The question here is which of 13 crystals of space group Fm-3m that contain fluorine has a minimum direct gap of 8.274 eV, within 0.200 eV. We calculate the minimum direct gap for one candidate at a time, using HSE06@PBE in GPAW 26.7.0. We took the structures as relaxed with PBE and did not relax them again.

Below are the candidates together with their known mean atomic mass.

```
candidate,mean atomic mass (u)
Cs2KInF6,53
Cs2RbBiF6,67
CsTlF3,79
RbKCd2F6,46
KNaZn2F6,31
Cs2TlBiF6,79
K2NaYF6,30
Cs2YAgF6,58
AsF3,33
RbKMg2F6,29
Cs2NaInF6,52
RbKCa2F6,32
Cs2LiInF6,50
```

In crystals of space group Fm-3m that contain fluorine, as earlier results show, the minimum direct gap mostly decreases as the mean atomic mass becomes higher. This served as our guide in the search.

The first candidate is RbKCd2F6, and its minimum direct gap comes out as 4.989 eV. The last result falls short, so we go to RbKMg2F6, where the mean atomic mass is lower (29 u). The calculation gives 9.131 eV. A straight-line estimate through the latest two results gives a mean atomic mass of about 33 u. Of the candidates not yet calculated, AsF3 lies nearest, at 33 u, and yields 4.375 eV. A linear estimate from the last two results gives a mean atomic mass of about 30 u. The closest remaining candidate is K2NaYF6, at 30 u. It gives 8.428 eV. This is within the tolerance of the target value, so this crystal is the one we wanted and no further candidates need to be checked.